Using RPBE+D3 in GPAW, we calculate the ionisation energy of 9 single layers one by one until a value of 7.8 eV, within 0.1 eV, turns up. Before these calculations, the structures were relaxed with PBE+D3(BJ). The candidates and their band gap, as found in earlier calculations, are these:

```
candidate    band gap (eV)
SbBr3                  2.5
SnS2                   1.7
Sb2S3                  1.4
BiSb3Te4Se2            0.8
Sb2Se3                 0.9
BiSbS3                 1.5
BiSbTe3                0.9
Sb2Te3                 0.8
MgZnCl4                4.7
```

We choose candidates with one rule in mind: in earlier results for single layers, those with a larger band gap mostly had a higher ionisation energy.

The calculation for Sb2Se3, our first candidate, gives an ionisation energy of 4.9 eV. Because the result is too low, MgZnCl4 is calculated next. Its band gap of 4.7 eV is larger, and it yields 7.8 eV. That matches the target within the tolerance. This crystal is the one we were looking for.